### Maximum zone-centre phonon frequency without LO shift among crystals that contain lead

Which of these 10 crystals that contain lead has a maximum zone-centre phonon frequency without LO shift of 154.7 cm⁻¹, within 30.0 cm⁻¹? Each candidate is calculated in turn, with MACE-MPA-0+D3(BJ) in MACE.

Candidates and their known mean atomic mass:

```json
[
  {"candidate": "Hg2PbI6", "structure": "R3m", "mean atomic mass (u)": 152.20},
  {"candidate": "La2SnPbO6", "structure": "R-3", "mean atomic mass (u)": 69.97},
  {"candidate": "CdPb3O4", "structure": "P4mm", "mean atomic mass (u)": 99.75},
  {"candidate": "YGaPbO4", "structure": "I4mm", "mean atomic mass (u)": 61.40},
  {"candidate": "CdPbTeSe", "structure": "P3m1", "mean atomic mass (u)": 131.55},
  {"candidate": "HfSnPb2O6", "structure": "Amm2", "mean atomic mass (u)": 80.76},
  {"candidate": "ZrAl2PbO6", "structure": "P4/mmm", "mean atomic mass (u)": 44.84},
  {"candidate": "Ca2SnPbO6", "structure": "Fm-3m", "mean atomic mass (u)": 50.21},
  {"candidate": "MgZrHfPbO6", "structure": "I-4", "mean atomic mass (u)": 59.72},
  {"candidate": "ZrTiPb2O6", "structure": "P4/mmm", "mean atomic mass (u)": 64.95}
]
```

In crystals that contain lead, the maximum zone-centre phonon frequency without LO shift is mostly lower where the mean atomic mass is higher. Earlier results show this, and we use it to choose. Start with HfSnPb2O6. Result: 744.2 cm⁻¹. Since the result is too high, the next candidate has a higher mean atomic mass. This is Hg2PbI6, with 152.20 u. Its result: 133.5 cm⁻¹. That is close enough to 154.7 cm⁻¹. This crystal is the answer.